## A screen of crystals of space group Cmmm by maximum zone-centre phonon frequency without LO shift

We looked among 13 crystals of space group Cmmm for one whose maximum zone-centre phonon frequency without LO shift came to 596.0 cm⁻¹, within 20.0 cm⁻¹, calculating one candidate after another with PET-MAD-S 1.6 in UPET.

For each candidate, the mean nearest-neighbour distance was known from previous calculations. These values are collected in the following table.

| candidate | mean nearest-neighbour distance (Å) |
|---|---|
| SrBrCl | 2.9431 |
| Al7Ag | 2.8200 |
| MgZnF4 | 1.9934 |
| GaIn3Se4 | 2.8665 |
| YSc5N6 | 2.2240 |
| CrMoO6 | 1.8192 |
| NbWO4 | 1.9871 |
| NbW | 2.7870 |
| SrCd2S3 | 2.6387 |
| SnPb7Se4S4 | 3.0161 |
| In4Te3S | 2.9244 |
| W2MoSe9 | 2.4456 |
| YAl2GaN4 | 2.1202 |

This rule held for crystals of space group Cmmm in earlier results: those with a larger mean nearest-neighbour distance mostly had a lower maximum zone-centre phonon frequency without LO shift. It shaped the order of the search.

The calculation for SnPb7Se4S4, the first candidate, gave 212.0 cm⁻¹. With the result too low, the next pick was W2MoSe9, whose mean nearest-neighbour distance was smaller at 2.4456 Å. It gave 267.6 cm⁻¹. Since the value was below the target, CrMoO6 was tried next, with a smaller mean nearest-neighbour distance of 1.8192 Å. The result was 939.9 cm⁻¹. A linear estimate from the last two results pointed to a mean nearest-neighbour distance of roughly 2.1396 Å. The closest candidate left was YAl2GaN4 (2.1202 Å), which gave 770.5 cm⁻¹. Too high, and the search moved to a larger mean nearest-neighbour distance, choosing YSc5N6 (2.2240 Å), which gave 592.2 cm⁻¹. This was the crystal in question, since its value lay within the tolerance of the target.